Among 11 crystals with the half-Heusler structure, I looked for a maximum atomic spin moment of 3.50 μB to within 0.10 μB, calculating one candidate at a time with PBE in CP2K. I used crystal structures that had already been relaxed with PBEsol. For each candidate, the density of states near the Fermi level is known from earlier calculations. Here are the values.

```
candidate  DOS within 0.2 eV of the Fermi level (states/eV per atom)
MnPtSn                                                           0.6
MgMnBi                                                           0.7
MnPtSb                                                           0.3
CrNiSb                                                           0.7
VNiSi                                                            1.3
VPtSi                                                            0.7
VWSi                                                             0.7
NiMoSi                                                           1.9
VMoSi                                                            0.7
MnNiSb                                                           0.2
CoMoSi                                                           1.2
```

Earlier results for crystals with the half-Heusler structure show that those with a higher density of states near the Fermi level mostly have a smaller maximum atomic spin moment, and I used this to guide my choice. First up is CoMoSi, with a maximum atomic spin moment of 0.49 μB. The result is below the target, so I picked MnPtSb, whose density of states near the Fermi level is lower at 0.3 states/eV per atom. It gives 4.25 μB. Fitting a straight line to the last two results suggests a density of states near the Fermi level of about 0.5 states/eV per atom. The nearest remaining candidate, MnPtSn with 0.6 states/eV per atom, gives 4.09 μB. The value is too high, so the next candidate has a higher density of states near the Fermi level: CrNiSb, at 0.7 states/eV per atom, giving 3.49 μB. So this is the crystal the search was meant to find.